The aim is to find the share of Sc replaced by Pb at which ScS (rock salt) has a lattice parameter a of 5.13 Å within 0.04 Å, using PET-OMAD-S calculations in UPET. Runs are available only at 0, 25, 50, 75 and 100 %.

Run 1 at 75 %: 5.75 Å. The value exceeds the target. With a single point the direction is unknown, so the next run is at 50 %, giving 5.57 Å. The step helped but did not suffice. At 25 %, further along, the result is 5.37 Å. The last step went the right way but not far enough, so the next run is at 0 %. It gives 5.14 Å. This meets the target of 5.13 Å within the allowed deviation. No further runs are needed.